I search 15 point defects in crystals that contain arsenic for a change in volume per atom of 2.39 %, within 0.10 %. Each candidate gets its own PET-OMAD-S+D3(BJ) calculation in UPET. The table below lists the distance to the site's neighbours of each candidate from earlier calculations.

| candidate | crystal structure | defect | mean distance to neighbours (Å) |
|---|---|---|---|
| AlGaIn2As4 | R3m | Si-doped, cell of 32 atoms | 2.420 |
| GaAs | Cmc2_1 | Te-doped, +1% biaxial strain in the (10-10) plane, cell of 32 atoms | 2.667 |
| Ga3SbAs2 | P3m1 | Ge-doped, cell of 24 atoms | 2.398 |
| In5Sb2As3 | R3m | 20% Pb | 2.718 |
| Al2Ga3SbAs4 | R3m | Si-doped, cell of 30 atoms | 2.381 |
| Ga3As2P | P3m1 | C-doped, cell of 24 atoms | 2.037 |
| Al4As2PN | Cm | Sb-doped, cell of 32 atoms | 2.565 |
| Al4SbAs2P | Pm | 12.5% Ge | 2.420 |
| Ga3In2As4P | I-4m2 | 25% Se | 2.605 |
| GaIn2As3 | I-4m2 | P-doped, cell of 30 atoms | 2.453 |
| GaIn2AsP2 | P3m1 | Pb-doped, cell of 24 atoms | 2.680 |
| AlInAsP | P3m1 | Si-doped, cell of 36 atoms | 2.363 |
| Mg3AsP | Pmm2 | Ag-doped, cell of 30 atoms | 2.657 |
| In7SbAs6 | I-4m2 | 7.14% Sn | 2.696 |
| Al3BAs4 | Amm2 | Si-doped, cell of 32 atoms | 2.428 |

Earlier results for point defects in crystals that contain arsenic show that those with a larger distance to the site's neighbours mostly have a larger change in volume per atom, and I use that to guide the choice.

1. The first candidate is In5Sb2As3 with 20% Pb, with a change in volume per atom of 3.71 %.
2. The value is too high. Next is Sb-doped Al4As2PN, with a smaller distance to the site's neighbours of 2.565 Å, and it gives 2.08 %.
3. A linear estimate places the target at a distance to the site's neighbours near 2.594 Å. Among the remaining crystals, Ga3In2As4P with 25% Se with 2.605 Å is closest. It gives 2.38 %.

That is within the tolerance, so this is the crystal the search was for.